Which of the crystals that contain silicon reaches a target minimum direct gap

Among 12 crystals that contain silicon, we look for a crystal whose minimum direct gap equals 4.6 eV within 0.2 eV. Each candidate is calculated in turn with revPBE in FLEUR. We use crystal structures that were previously relaxed with PBE. The table collects the mean atomic mass of the candidates, which we know before starting.

| candidate | structure | mean atomic mass (u) |
|---|---|---|
| SiGe | R-3m | 50 |
| Ru4Si3Ge | R3 | 70 |
| SiC | zinc blende | 20 |
| HfSiO4 | I4_1/amd | 45 |
| SiC | P6_3mc | 20 |
| SiGe | zinc blende | 50 |
| Si3N4 | P6_3/m | 20 |
| Si3Ge | P3m1 | 39 |
| Sr3SiSe | P3m1 | 74 |
| TiPtSi | half-Heusler | 90 |
| ZrPtSi | half-Heusler | 105 |
| SiO2 | rutile | 20 |

Earlier results for crystals that contain silicon show that those with a higher mean atomic mass mostly have a smaller minimum direct gap, and this trend guides the choice among the candidates. The search begins with SiGe (zinc blende), which yields 1.4 eV. This is too low, so we turn to a crystal with a lower mean atomic mass: SiC (zinc blende), with 20 u, gives 4.5 eV. With this result, the search finds the crystal that matches the target of 4.6 eV.